The search is among 9 crystals that contain oxygen. The target is a minimum direct gap of 2.889 eV, within 0.090 eV. Calculations are made singly, with PBEsol in GPAW.

Known values of mean atomic mass are given for all candidates in the following table.

\begin{tabular}{lrr}
\hline
candidate & structure & mean atomic mass (u) \\
\hline
BaTi2PbO6 & Fm-3m & 53.63 \\
CaZnO2 & Pmmn & 34.36 \\
SrSiO3 & cubic perovskite & 32.74 \\
Si2SnCO8 & C2 & 26.24 \\
SrCdS2O8 & Amm2 & 32.68 \\
Tl3Cu5O4 & C2 & 82.91 \\
WO3 & Cmcm & 57.96 \\
TaAl2SbO8 & Cm & 40.39 \\
ZrHfSn2O8 & P-4m2 & 52.93 \\
\hline
\end{tabular}

The choice is guided by earlier results for crystals that contain oxygen. In these, a higher mean atomic mass mostly went with a smaller minimum direct gap.

The first choice is BaTi2PbO6, with a result of 1.909 eV. This is too low. So a crystal with a lower mean atomic mass is taken next: CaZnO2, with 34.36 u. It gives 2.878 eV. The crystal sought has therefore been found.